Tuning HfTaMoC3 (P-3m1) to a set change in volume per atom through the pressure

This entry searches for the pressure at which HfTaMoC3 (P-3m1) has a change in volume per atom of −2.85 %, within 0.20 %. All runs use MACE-MPA-0 in MACE. Runs are available only at 5, 10, 15 and 20 GPa.

The first run is at 20 GPa. It gives −5.31 %. The first run used the setting at the end of the range, and its value was too low. Only settings on one side remain. The next run uses 10 GPa and gives −2.84 %. That is close enough to −2.85 %. Search done after two runs.